Among 15 crystals that contain indium, we calculate the band gap of one candidate at a time with r2SCAN+rVV10 in VASP 6.6.1, looking for one within 0.10 eV of 1.90 eV. The crystal structures were relaxed beforehand with PBE, a different method from the one used for these values. To guide the search, the mean atomic mass of each candidate is listed below:

```
candidate   structure  mean atomic mass (u)
GaIn2Sb2N        Imm2                    93
Al2GaInN4       I-42m                    37
AlInP2          P-4m2                    51
LuInO3           C2/m                    68
ScAlInN3           Cm                    38
YIn4N5           I4/m                    62
InNiAg       P6_3/mmc                    94
InNiCu           P3m1                    79
ScInN2           C2/m                    47
In6AsP5          P3m1                    77
InAuSn2         P-3m1                   137
AlGaIn2O6          R3                    42
Al3InP4         P-43m                    40
Mg6InSn        P4/mmm                    47
GaIn2SbAs2      I-4m2                    95
```

Earlier results for crystals that contain indium offer a useful guide: those with a higher mean atomic mass mostly have a smaller band gap.

1. The first candidate is ScAlInN3, with a band gap of 2.13 eV.
2. The result is above the target, so we turn to a crystal with a higher mean atomic mass, namely ScInN2 (47 u), which gives 1.86 eV.

That settles it: this crystal is the one we were after.